**Picking from films that contain sulfur the crystal closest to a target electron affinity**

We look among 12 films that contain sulfur for one whose electron affinity is 3.796 eV, to within 0.090 eV. Each candidate is calculated separately with PBEsol in Quantum ESPRESSO 7.5.

From earlier calculations, the band gap of each candidate is already known:

| candidate | crystal structure | film | band gap (eV) |
|---|---|---|---|
| Ag2GeS3(100) | Cmc2_1 | 5.8 Å | 1.5 |
| Na2SO4(010) | Fddd | 4.9 Å | 4.6 |
| Hg2TeS(11-20) | R3m | 6.6 Å | 0.7 |
| Ge4SnTe2S3(11-20) | R3m | 6.0 Å | 0.5 |
| ZnBeTeS(010) | Cm | 7.7 Å | 2.3 |
| BaS(110) | – | 11 Å, Ba at the surface | 1.6 |
| TiCu4S4(001) | I-42m | 20.9 Å | 0.9 |
| MgZn2S3(100) | I-4m2 | 5.8 Å | 2.5 |
| Hg2SeS(010) | Cm | 4.3 Å | 1.4 |
| Ga4CdSb4S(11-20) | R3m | 4.3 Å | 1.2 |
| Zn3BeSeS3(11-20) | R3m | 5.6 Å | 2.2 |
| BaS2(010) | C2/c | 9.4 Å | 1.8 |

Earlier results for films that contain sulfur show that those with a larger band gap mostly have a smaller electron affinity. That guides the choice here.

1. Starting with Na2SO4(010), we get an electron affinity of 1.837 eV.
2. Since that is too low, we pick a crystal with a smaller band gap, namely Zn3BeSeS3(11-20) at 2.2 eV. It gives 3.864 eV.

This is the crystal that was sought, with a value matching 3.796 eV.